**Searching crystals of space group Cm for a chosen minimum direct gap**

We search 9 crystals of space group Cm for one with a minimum direct gap of 3.24 eV, within 0.10 eV. One candidate at a time is calculated with PBEsol in SIESTA 5.4.2.

The table below lists the mean nearest-neighbour distance for each candidate. These values come from earlier calculations.

| candidate | mean nearest-neighbour distance (Å) |
|---|---|
| Si3Ge3SnC | 2.1487 |
| Y3AlO6 | 2.0166 |
| Mn2CuSbSe4 | 2.4679 |
| AlGaO3 | 1.8344 |
| Sc3GaO6 | 1.9936 |
| GaIn3O6 | 2.0359 |
| Mn2CuBiSe4 | 2.4806 |
| ScAl3O6 | 1.8759 |
| Mn2CuAsSe4 | 2.4360 |

The choice is guided by earlier results for crystals of space group Cm. In these, the crystals with a larger mean nearest-neighbour distance mostly have a smaller minimum direct gap.

1. Starting with Mn2CuBiSe4, we obtain 0.81 eV.
2. This is too low, so the next candidate should have a smaller mean nearest-neighbour distance. We take Si3Ge3SnC, whose mean nearest-neighbour distance is 2.1487 Å. It gives 0.27 eV.
3. Si3Ge3SnC gives a result further from the target, although the rule of thumb suggested otherwise. Other factors besides the mean nearest-neighbour distance play a role. The search continues. To raise the result, we choose a smaller mean nearest-neighbour distance. The candidate AlGaO3 (1.8344 Å) gives 3.19 eV.

This result is within the tolerance, so this is the crystal being sought.